This section looks for a formation energy of 0.523 eV/atom, within 0.050 eV/atom, among 8 crystals that contain niobium. We compute the formation energy of each candidate separately, with PBEsol in VASP. The table below gives the known mean atomic mass of each candidate.

| candidate | structure | mean atomic mass (u) |
|---|---|---|
| Ta2NbCo12W | I4/mmm | 84.12 |
| NbW3 | Cu3Au type | 161.11 |
| DyNbS4 | I-4m2 | 63.94 |
| TaNbSi4 | P2 | 64.37 |
| NaNbWO6 | Imma | 43.97 |
| TaNb | CsCl type | 136.93 |
| NaLi3Nb4N8 | R-3m | 32.97 |
| NbAgSi2 | P4/nmm | 64.24 |

The choice follows a trend seen in earlier results for crystals that contain niobium. Those with a higher mean atomic mass mostly have a higher formation energy. We start with DyNbS4. The calculated formation energy is −1.157 eV/atom. Too low. The next candidate should have a higher mean atomic mass. NbW3, at 161.11 u, gives 0.501 eV/atom. This meets the target of 0.523 eV/atom, so the search ends here.